## Search over strain along [0001] under uniaxial stress for a wanted minimum optical phonon frequency of TaN (WC type)

The question was at which strain along [0001] under uniaxial stress the minimum optical phonon frequency of TaN (WC type) reaches 479.5 cm⁻¹, within 1.0 cm⁻¹. It was answered by calculations with PET-OMat-S in UPET 0.3.1. The settings at which runs are possible are limited to 0, +1.2, +2.4 and +3.6 %.

At 0 %, the first run gave 499.1 cm⁻¹. Since the first run already used an extreme setting and its value came out too high, the search could only continue in one direction. The next run was made at +1.2 %, which gave 493.0 cm⁻¹.

The last two runs, joined by a straight line, reach the target at about +3.9 %. The run at +3.6 %, the nearest available setting, gave 479.9 cm⁻¹. This lies within the tolerance, and the search was stopped after three runs.